We ask at which share of Al replaced by Na the lattice parameter c of Al2Cu (I4/mcm) reaches 5.092 Å, within 0.020 Å, and answer this with r2SCAN calculations in the unnamed code. Runs are available at 0, 3.12, 6.25 and 25 % and at no other settings.

At 3.12 %, the starting point, the result is 4.806 Å. The value lies below the target. With only one point we cannot tell the direction, so we tried 25 % next and obtained 5.085 Å. The result falls within the tolerance, so this setting is the one we keep.